## Finding the biaxial strain in the (010) plane that gives Si2GeC (Cm) the mean nearest-neighbour distance we want

This example shows how to search for the biaxial strain in the (010) plane that brings the mean nearest-neighbour distance of Si2GeC (Cm) to 2.0331 Å, within 0.0020 Å. Each run is a PBEsol calculation in VASP. You cannot pick any setting you like, though. A run can be carried out at -2.4, -1.2, 0, +1.2 and +2.4 % only.

A first run at 0 % returns 2.0479 Å. With the value currently too high, we can use the fact that stretching a crystal usually moves its atoms apart. This points us to -2.4 %, which gives 2.0272 Å. If we draw a straight line through the last two results, it meets the target at roughly -1.7 %. We therefore run at -1.2 %, the closest available setting, and get 2.0382 Å. So no available setting is close enough. The target of 2.0331 Å lies between the results of the neighbouring settings -2.4 % and -1.2 %, both outside the tolerance. We report -1.2 % as the closest, with 2.0382 Å, and note that a straight line between the two results reaches the target at about -1.8 %.